Which biaxial strain in the (0001) plane gives CuS (P6_3mc) a density of 4.59 g/cm³? The tolerance is 0.01 g/cm³. Runs with HSE06 in the unnamed plane-wave code settle this. The permitted settings are -2.4, -1.2, 0, +1.2 and +2.4 %. Runs at other settings are not possible.

A first calculation at +2.4 % yields 4.49 g/cm³.

The value so far is too low. It is known that stretching a crystal usually lowers its density. The next setting is chosen on the side this points to. That setting is 0 %. It gives 4.55 g/cm³.

A linear estimate from the last two runs puts the target near -1.6 %. The run is made at -1.2 %, the closest setting. The result is 4.59 g/cm³.

The result matches the target of 4.59 g/cm³ within the tolerance. The search stops after three runs.